**Worked example: searching crystals that contain nitrogen for a target maximum atomic spin moment**

Here is a search problem. Which of these 8 crystals that contain nitrogen has a maximum atomic spin moment of 1.706 μB to within 0.070 μB? We answer it with SIESTA at the AM05 level, one candidate after another. A relaxation with PBE provided the crystal structures for these calculations. The table below lists the density of states near the Fermi level of each candidate, known from earlier calculations.

```
candidate  structure  DOS within 0.2 eV of the Fermi level (states/eV per atom)
CrWCN            R3m                                                        0.3
NbCrMo2N4       P2/m                                                        0.5
NaCrN2         I-42d                                                        0.5
VCrCN            R3m                                                        0.7
CrRuCN           R3m                                                        0.8
ZrCr4N5         R-3m                                                        0.8
TiMoN2          P3m1                                                        0.5
CrMoCN           R3m                                                        0.4
```

Among crystals that contain nitrogen, a higher density of states near the Fermi level has mostly gone with a larger maximum atomic spin moment in earlier results, which tells us where to look.

The first candidate is ZrCr4N5. Its maximum atomic spin moment comes out as 2.509 μB. Too high a result points to a lower density of states near the Fermi level, and VCrCN, at 0.7 states/eV per atom, is calculated next, yielding 1.683 μB. The result is close enough, so the search can stop here with this crystal.